Using PET-OMat-S calculations in UPET, one crystal at a time, we look among 11 zinc-doped crystals for a substitution energy of 3.594 eV, within 0.090 eV.

From earlier calculations we have the distance to the site's neighbours for each candidate. These values are shown below.

```
candidate   crystal structure                      defect  mean distance to neighbours (Å)
CuPSe                    Pnma  Zn-doped, cell of 24 atoms                             2.46
Mg4GaBi                  R-3m  Zn-doped, cell of 24 atoms                             3.10
In2Si2O7                 C2/m  Zn-doped, cell of 33 atoms                             2.17
Ga2CdO4                spinel  Zn-doped, cell of 28 atoms                             2.14
TiNbAl2Ru4             P4/mmm  Zn-doped, cell of 32 atoms                             2.67
ScAl2GaN4                P3m1  Zn-doped, cell of 32 atoms                             2.07
Ac4LiHgGe2               R-3m  Zn-doped, cell of 32 atoms                             3.33
TaCo2             cubic Laves  Zn-doped, cell of 24 atoms                             2.41
TiCoMo                   Ima2  Zn-doped, cell of 24 atoms                             2.58
GaIn4Sb5                  R3m  Zn-doped, cell of 30 atoms                             2.68
Ga8SbAs7                  R3m  Zn-doped, cell of 48 atoms                             2.48
```

Earlier results for zinc-doped crystals show that distance to the site's neighbours and substitution energy mostly move in opposite directions, so that a larger distance to the site's neighbours tends to go with a smaller value of substitution energy. We use this to guide the choice among the candidates.

For Zn-doped In2Si2O7, our first candidate, the result is 2.060 eV. This is too low, so we turn to a crystal with a smaller distance to the site's neighbours: Zn-doped ScAl2GaN4, whose distance to the site's neighbours is 2.07 Å. It gives 3.646 eV. We have therefore found the crystal we were looking for, after two runs in total.